The question here is which of 10 crystals of four elements has a minimum direct gap of 6.329 eV, within 0.200 eV. The minimum direct gap is calculated with HSE06 in VASP, one candidate at a time. These calculations start from structures previously relaxed with PBEsol.

The mean atomic mass of each candidate is already known and is listed below.

| candidate | mean atomic mass (u) |
|---|---|
| ScTaPb2O6 (Pmm2) | 73.6 |
| Ba2SnPbO6 (Fm-3m) | 69.7 |
| Rb4PtSnBr12 (P-3m1) | 89.7 |
| Sr2TiPbO6 (P4mm) | 52.6 |
| ZrHfTi2O8 (Pm) | 41.1 |
| MgHg2SeS2 (I-4m2) | 94.8 |
| Mg3ZnGe2O8 (R-3m) | 29.4 |
| Ba3ZrTi2O9 (P4mm) | 49.5 |
| Y2HfSiO7 (Cm) | 45.1 |
| ScPb2BiO6 (P4/mmm) | 76.4 |

The choice is guided by a trend seen in earlier results for crystals of four elements: a higher mean atomic mass mostly comes with a smaller minimum direct gap.

The first candidate is ScTaPb2O6, and its minimum direct gap comes out as 3.807 eV.

Being below the target, this points to a lower mean atomic mass, so we try Y2HfSiO7 at 45.1 u. It yields 6.460 eV.

That settles the search: this crystal is the one that was looked for.